This section describes a search for the biaxial strain in its plane that brings the film height of PtSnS4 (single layer) to 2.724 Å, within 0.006 Å. All runs use PBEsol in GPAW 26.7.0. Runs can be carried out at 0, +1.2, +2.4 and +3.6 % only.

At 0 %, the starting point, the calculation returns 2.799 Å. At the extreme setting used first, the computed value is too high. The remaining settings lie on a single side, and +1.2 % is taken next. It gives 2.759 Å. A straight line through the last two runs reaches the target at about +2.2 %. The nearest available setting is +2.4 %, which gives 2.720 Å. At +2.4 %, the value of 2.720 Å is sufficiently close to 2.724 Å. In total, three runs were needed.